At which share of As replaced by Sb does the entropy at 298 K of InAs (zinc blende) reach 39.13 J/(K·mol of atoms), within 0.20 J/(K·mol of atoms)? We answer this with PET-OMAD-S calculations in UPET. Runs can be performed at 0, 25, 50, 75 and 100 %, but not at any intermediate setting.

We start at 50 %, which gives 41.86 J/(K·mol of atoms). The value is above the target. A second run at 0 % is needed to find the direction, and gives 39.22 J/(K·mol of atoms). This matches the target of 39.13 J/(K·mol of atoms) within the tolerance, so the search ends.